# Screening crystals that contain germanium for a target phonon-limited electron mobility at 300 K

Target: a phonon-limited electron mobility at 300 K of 907.4 cm²/(V s), within 30.0 cm²/(V s), among 9 crystals that contain germanium. Candidates are run one by one with r2SCAN in VASP. Mobilities combine HSE06 bands (VASP) with GGA electron–phonon couplings (Quantum ESPRESSO).

Earlier calculations give the following effective electron mass for the candidates.

```
candidate     structure  electron mass (mₑ)
TaIrGe     half-Heusler               0.285
HfGeO4             Cmmm               0.364
ZrPtGe     half-Heusler               1.105
TiPdGe     half-Heusler               1.179
HfPdGe     half-Heusler               0.659
SiGe        zinc blende               0.265
NbRhGe     half-Heusler               0.225
SiGeO4             Cmmm               0.365
ZrPdGe     half-Heusler               0.709
```

Guide for crystals that contain germanium, from earlier results: a larger effective electron mass mostly comes with a lower phonon-limited electron mobility at 300 K.

The search starts with ZrPdGe, which gives 159.6 cm²/(V s). The result falls short, so the search moves to a smaller effective electron mass: NbRhGe (0.225 mₑ) yields 920.8 cm²/(V s). This crystal is the one looked for, found after two runs.